Search among crystals of space group R-3 for a chosen elastic constant C11

Among 10 crystals of space group R-3, which has an elastic constant C11 of 159.3 GPa, within 9.0 GPa? To find out, we calculated the elastic constant C11 of one candidate at a time with PET-OMAD-S in UPET 0.3.1.

The table below gives the volume per atom for each candidate, as obtained in earlier calculations.

```json
[
  {"candidate": "NbAl10W", "volume per atom (Å³)": 15.5},
  {"candidate": "NaNbO3", "volume per atom (Å³)": 12.9},
  {"candidate": "Si", "volume per atom (Å³)": 17.6},
  {"candidate": "ZrCu2WO6", "volume per atom (Å³)": 11.1},
  {"candidate": "Li2TaNbSe6", "volume per atom (Å³)": 20.8},
  {"candidate": "Li2TaAsO6", "volume per atom (Å³)": 9.7},
  {"candidate": "Li2NbSbSe6", "volume per atom (Å³)": 21.6},
  {"candidate": "CrW3O12", "volume per atom (Å³)": 12.6},
  {"candidate": "Li6InAuS4", "volume per atom (Å³)": 17.9},
  {"candidate": "Li2NbVO6", "volume per atom (Å³)": 9.8}
]
```

In earlier results for crystals of space group R-3, the volume per atom and the elastic constant C11 mostly move in opposite directions, so that a larger volume per atom goes with a lower elastic constant C11. We use this to pick candidates. The search begins with Li2NbSbSe6. Its elastic constant C11 is 59.1 GPa. The value lies below the target. A crystal with a smaller volume per atom is therefore next: Si, whose volume per atom is 17.6 Å³. It gives 157.2 GPa. With this result, the crystal is identified after two runs.